**Searching crystals of two elements for a target band gap**

This part of the data set looks for a crystal among 10 crystals of two elements whose band gap is 6.6 eV, to within 0.1 eV. Candidates are calculated one after the other with TM in VASP 6.6.1. Structural relaxation was done in a separate, earlier step with HSE06+D3, and the values here were computed on the resulting structures.

For every candidate, the mean atomic mass is known in advance and is listed in the following table.

| candidate | mean atomic mass (u) |
|---|---|
| InSe (P6_3/mmc) | 96.9 |
| CO2 (R-3c) | 14.7 |
| Sb2S3 (Pnma) | 67.9 |
| SbS2 (C2/m) | 62.0 |
| GeI3 (R-3) | 113.3 |
| CS14 (R-3m) | 30.7 |
| In2Se3 (P-3m1) | 93.3 |
| RuO4 (C2/c) | 33.0 |
| GaSe (P-6m2) | 74.3 |
| MoS2 (P6_3/mmc) | 53.4 |

The choice of candidates followed a trend seen in earlier results for crystals of two elements, where a higher mean atomic mass mostly comes with a smaller band gap.

For GaSe, the first crystal tried, the result is 1.3 eV. The value falls short, so CO2 is calculated next, as its mean atomic mass of 14.7 u is lower. This gives 6.6 eV. That result matches the target of 6.6 eV, so this crystal is the one that was sought.